**Matching a wanted minimum direct gap across crystals of space group P6_3/mmc**

The task: find one of 9 crystals of space group P6_3/mmc whose minimum direct gap is 0.7 eV, within 0.1 eV. We calculate candidates one by one with r2SCAN+rVV10 in VASP.

Here is the formation energy of each candidate, as known from earlier calculations.

| candidate | formation energy (eV/atom) |
|---|---|
| SiC | 0.1979 |
| WS2 | -0.9708 |
| HfSe2 | -1.3527 |
| TlI | -0.7986 |
| MoSe2 | -0.7514 |
| WSe2 | -0.6068 |
| WTe2 | -0.0802 |
| MoTe2 | -0.3011 |
| SnC | 1.2619 |

We draw on earlier results for crystals of space group P6_3/mmc. In these, a higher formation energy mostly means a smaller minimum direct gap. That steers the choice.

We start with TlI. The result is 3.1 eV.

This is too high. So we pick a crystal with a higher formation energy: SiC, with 0.1979 eV/atom. It gives 1.4 eV.

We need a lower value, so we move to a higher formation energy. SnC has 1.2619 eV/atom and gives 0.4 eV.

Compare the remaining candidates with the range from 0.1979 eV/atom to 1.2619 eV/atom. The results so far and the search rule put the wanted formation energy inside this range. No untried candidate lies inside it. The search therefore ends without a result. Of the crystals computed, SnC gives the closest value, 0.4 eV.